For MnS (I-4m2), the mean nearest-neighbour distance should come to 2.373 Å, within 0.001 Å, and the task is to find the biaxial strain in the (001) plane that does this. Calculations are made with PBE in VASP 6.6.1. For reference, the settings that can be run are -2, -1, 0, +1 and +2 %. Values in between cannot be computed directly.

The first run, at +1 %, gives 2.379 Å.

So far the result is too high. It is known that stretching a crystal usually moves its atoms apart. That points to 0 % as the next setting, and it gives 2.374 Å.

This meets the target of 2.373 Å within the tolerance, which ends the search.